The task is to find, among 17 crystals of space group R3m, a crystal whose band gap is 0.898 eV to within 0.080 eV. The band gap is computed with HSEsol in the unnamed plane-wave code, one crystal after another. The crystal structures had been relaxed with PBE before these calculations. As a guide we use the mean atomic mass, known for all candidates and listed below.

```
candidate    mean atomic mass (u)
Ti2AlNi2P                    45.2
Al2Ga2AsP3                   45.2
Al2SbP                       51.7
Al2AsP                       40.0
DyTlTeSe                    143.4
Ti2GaNi2P                    52.3
Al2In2Sb3As                  90.5
Ti2InNi2P                    59.8
YSc3InN5                     40.9
YSc2In2N5                    47.8
Cd2TeSe                     107.8
YSc2Al2N5                    30.3
YSc2Ga2N5                    38.8
InCuO2                       52.6
Al2Ga2InSb5                  91.7
In5As2P3                     81.7
SnPb4Te2Se3                 144.0
```

What we know from crystals of space group R3m is that a higher mean atomic mass tends to come with a smaller band gap. The choice of candidates follows from this. The first candidate is Al2Ga2AsP3, and its band gap comes out as 1.791 eV. The value exceeds the target, so Al2In2Sb3As, with a higher mean atomic mass of 90.5 u, comes next and gives 0.202 eV. Fitting a straight line to the last two results points to a mean atomic mass of about 70.7 u. The nearest candidate left is Ti2InNi2P with 59.8 u, and we find 0.353 eV. The result is below target, so YSc2In2N5, with a lower mean atomic mass of 47.8 u, is next. It gives 2.252 eV. A linear estimate from the last two points suggests a mean atomic mass near 56.4 u. The closest remaining candidate is InCuO2, at 52.6 u, which gives 0.000 eV. With the value too low, the next choice is Al2SbP, which has a lower mean atomic mass of 51.7 u and gives 0.966 eV. The search ends here, since this is the crystal we wanted.